### Finding the thickness of a hydrogen-capped film with (001) faces at which Ge (diamond) reaches a target minimum direct gap

At which thickness of a hydrogen-capped film with (001) faces does the minimum direct gap of Ge (diamond) reach 2.1 eV, within 0.1 eV? This question is answered by calculations with PBE in Quantum ESPRESSO. Only the settings 4.3, 8.6, 13 and 17.3 Å can be used in the calculations.

We begin at 8.6 Å and obtain 1.0 eV.
The result falls short of the target. With only one run, the direction is not yet known, so 13 Å is tried next, giving 0.6 eV.
The last step went in the wrong direction, so the next run is made on the other side, at 4.3 Å. It gives 2.0 eV.
This result lies within the tolerance of the target, and the search ends here.